We seek the strain along a shortest lattice vector under uniaxial stress at which W2MoS6 (single layer) has a minimum direct gap of 1.73 eV, within 0.01 eV. The calculations use GFN1-xTB in tblite. The available settings are 0, +1.2, +2.4 and +4.8 %. No others can be used.

The first run is at 0 %. It gives 1.87 eV. An extreme setting was tried first. The value there is too high. Only one direction is left open. Setting +1.2 % is run next. It yields 1.80 eV.

Draw a straight line through the last two points. It meets the target near +2.4 %. At +2.4 %, the closest setting, we get 1.73 eV. That lies within the tolerance. The search took three runs.